Our task concerns NbIr6W (P-6m2). We look for the strain along [0001] under uniaxial stress at which its mean nearest-neighbour distance is 2.681 Å, within 0.002 Å. The calculations use PBEsol and run in GPAW 26.7.0. Only the following settings can be chosen for a run: -2, -1, 0, +1 and +2 %.

We begin at 0 %. The first run gives 2.710 Å. The current value is too high. Here the physics helps, since stretching a crystal usually moves its atoms apart. The next setting is therefore −2 %. It gives 2.680 Å. That is what we wanted. The target of 2.681 Å is reached within the tolerance, and the search ends after two runs. For a finer answer, interpolate between the runs. This gives about −1.93 % for exactly 2.681 Å.